Here I determine the share of Ga replaced by Al at which GaIn3TeSe3 (P3m1) reaches a lattice parameter c of 16.55 Å, within 0.01 Å, by calculation with PBE+D3(BJ) in GPAW. Only the following settings can be computed: 0, 33.3, 66.7 and 100 %.

Starting at 66.7 %, I get 16.61 Å. This is too high, and one run does not tell me which way to go, so I try 33.3 %. It gives 16.60 Å. The direction was right, the step too small, so I try 0 % further on, which gives 16.55 Å. That is within tolerance: 0 % gives 16.55 Å. I made three runs to get here.